Calculations with r2SCAN in VASP 6.6.1 were made one candidate at a time to find which of 17 crystals that contain tellurium had a minimum direct gap of 2.4 eV, with a tolerance of 0.1 eV. All structures used here had first been relaxed with PBE+D3(BJ).

Before the search, the mean atomic mass of every candidate was available. These values are listed in the table that follows.

| candidate | structure | mean atomic mass (u) |
|---|---|---|
| In2Te5 | Cmc2_1 | 123.9 |
| SbAsTe2S | R3m | 96.8 |
| CdMoTeO6 | P-42_1m | 48.0 |
| WMoTe2Se2 | P3m1 | 115.5 |
| ZnSnTeSe | R3m | 97.7 |
| Bi2Te2Se | Cm | 150.4 |
| InTe | C2/m | 121.2 |
| TeO2 | Pbca | 53.2 |
| GaIn3TeSe3 | P3m1 | 97.3 |
| ZrTe2O8 | P-3m1 | 43.1 |
| MoTeS | P6_3mc | 85.2 |
| InTe | P6_3/mmc | 121.2 |
| Bi3SbTe6 | R3m | 151.4 |
| InSbTeSe2 | R3m | 104.4 |
| Ga4TeSe2S | P3m1 | 74.6 |
| W4Te3Se5 | P3m1 | 126.1 |
| Sb2Te2Se | Pm | 115.5 |

Previous results had indicated that, among crystals that contain tellurium, a higher mean atomic mass usually meant a smaller minimum direct gap, and candidates were chosen with this in view. The first crystal calculated was W4Te3Se5. Its minimum direct gap came out at 1.0 eV. The value lay below the target. The next candidate therefore had a lower mean atomic mass: MoTeS, with 85.2 u, which gave 1.5 eV. This was too low, so a crystal with a lower mean atomic mass was taken next: TeO2, whose mean atomic mass was 53.2 u. It gave 2.4 eV. This result met the target of 2.4 eV within the tolerance, so the crystal sought had been identified after three runs.